The question is which of 11 films with (111) faces has a work function of 3.50 eV, within 0.08 eV. Candidates were calculated one after another with r2SCAN using the unnamed code.

Earlier calculations have provided the mean nearest-neighbour distance for each candidate. These values are given below.

| candidate | crystal structure | film | mean nearest-neighbour distance (Å) |
|---|---|---|---|
| Ta(111) | – | 10 Å, Ta at the surface | 2.73 |
| Ir(111) | fcc | 11.1 Å | 2.68 |
| La3In(111) | Cu3Au type | 8.8 Å | 3.41 |
| MnPt3(111) | Cu3Au type | 4.5 Å | 2.72 |
| Sc6In2O(111) | Fm-3m | 5.1 Å | 2.44 |
| Al2Au(111) | antifluorite | 6.9 Å | 2.56 |
| YPb3(111) | Cu3Au type | 11.3 Å | 3.22 |
| TaCo3(111) | Cu3Au type | 6.2 Å | 2.49 |
| PdTe2(111) | Pa-3 | 11.4 Å | 2.69 |
| LaPd3(111) | Cu3Au type | 4.9 Å | 2.83 |
| Co(111) | fcc | 12.2 Å | 2.43 |

Earlier results for films with (111) faces show that those with a larger mean nearest-neighbour distance mostly have a smaller work function. This relation was used to guide the choice of candidates. For Al2Au(111), the first candidate, the calculation gave 4.43 eV. Too high a result led to the choice of a crystal with a larger mean nearest-neighbour distance, namely LaPd3(111) (2.83 Å), which yielded 3.25 eV. A straight line through the last two results places the target at a mean nearest-neighbour distance of about 2.77 Å. Of the remaining candidates, Ta(111) comes nearest (2.73 Å), and it gave 3.84 eV. A mean nearest-neighbour distance between 2.73 Å and 2.83 Å was indicated for the wanted crystal by the results obtained so far and by the rule that guided the search. No remaining candidate has a mean nearest-neighbour distance within that range, and the search was concluded with no crystal found after three runs. The closest value among the crystals examined was 3.25 eV, for LaPd3(111).